### Selecting from crystals that contain boron by minimum optical phonon frequency

This search asks which of 10 crystals that contain boron has a minimum optical phonon frequency of 72.8 cm⁻¹, within 5.0 cm⁻¹. We calculate the minimum optical phonon frequency with PBE in GPAW, one candidate at a time. From earlier calculations, the bulk modulus of every candidate is known:

\begin{tabular}{lrr}
\hline
candidate & structure & bulk modulus (GPa) \\
\hline
CeB6 & Pm-3m & 171.80 \\
B2PN & P-4m2 & 221.73 \\
ZrAlB4 & Pmmm & 217.93 \\
AlBSb2 & P-4m2 & 66.01 \\
AlInBAs3 & P3m1 & 67.10 \\
InBSbAs & P3m1 & 62.58 \\
LaB6 & Pm-3m & 175.03 \\
Ga2BP3 & P3m1 & 93.19 \\
AlGaBAs3 & P3m1 & 75.75 \\
ZrTaB2 & R-3m & 203.00 \\
\hline
\end{tabular}

In earlier results, crystals that contain boron whose bulk modulus is higher mostly show a minimum optical phonon frequency that is higher. The choice of candidates relies on this.

The first candidate is LaB6, with a minimum optical phonon frequency of 182.9 cm⁻¹. That is too high, so the next candidate has a lower bulk modulus: Ga2BP3, at 93.19 GPa. It gives 73.6 cm⁻¹. That matches the target of 72.8 cm⁻¹ within the tolerance, and the search ends after two runs.